### The maximum atomic spin moment of films that contain cobalt and the choice of a crystal

The question is which of 13 films that contain cobalt has a maximum atomic spin moment of 2.09 μB, within 0.06 μB. The maximum atomic spin moment is calculated with PW91 in SIESTA, one candidate at a time. The calculations start from structures relaxed earlier with PBEsol.

The density of states near the Fermi level of each candidate, known from earlier calculations, is listed below.

| candidate | crystal structure | film | DOS within 0.2 eV of the Fermi level (states/eV per atom) |
|---|---|---|---|
| MnCoNi2B2(110) | Fmm2 | 7.2 Å | 0.72 |
| CoNiPd(11-20) | – | 8 Å, Pd at the surface | 1.16 |
| FeCoIr(0001) | – | 12 Å, Ir at the surface | 1.21 |
| FeCoPt(0001) | – | 12 Å, Pt at the surface | 0.72 |
| Fe3Co(110) | P4/mmm | 5.9 Å | 0.85 |
| TiMnCo2(110) | – | 8 Å, Mn at the surface | 0.78 |
| KMnCoAs2(100) | I-4m2 | 5.7 Å | 0.49 |
| CoNiPt2(110) | Pmmm | 8.6 Å | 1.17 |
| BaCo2As2(101) | I4/mmm | 3.7 Å | 1.02 |
| Mn2CoNi(110) | P4/mmm | 8.1 Å | 1.10 |
| Fe2CoRh(110) | P4/mmm | 6.1 Å | 0.68 |
| Co3Ni3Pd2Pt(11-20) | – | 8 Å, Pt at the surface | 1.22 |
| FeCo2(0001) | – | 12 Å, Co at the surface | 1.19 |

Earlier results for films that contain cobalt show that those with a higher density of states near the Fermi level mostly have a smaller maximum atomic spin moment. The choice of candidate follows this rule.

For Mn2CoNi(110), the first candidate, the maximum atomic spin moment comes out as 3.60 μB. Since the result is too high, Co3Ni3Pd2Pt(11-20) is taken next, with its higher density of states near the Fermi level of 1.22 states/eV per atom. It gives 2.05 μB. The crystal sought is thus found, its value meeting the target of 2.09 μB within the tolerance.